At which strain along [010] under uniaxial stress does the minimum direct gap of ZnSiN2 (Pna2_1) reach 3.86 eV, within 0.01 eV? Calculations with PBE+D3(BJ) in SIESTA should answer this. Calculations can be done at -1.5, 0, +1.5 and +3 % and at no other setting.

A first run at 0 % comes out at 3.94 eV.

That is too high. One run alone does not tell which way to go, so the next is at -1.5 %. It gives 4.01 eV.

The linear estimate from the last two runs is about +1.7 %. The closest available setting is +1.5 %, and it gives 3.86 eV.

That matches 3.86 eV within the tolerance, so no more runs are needed.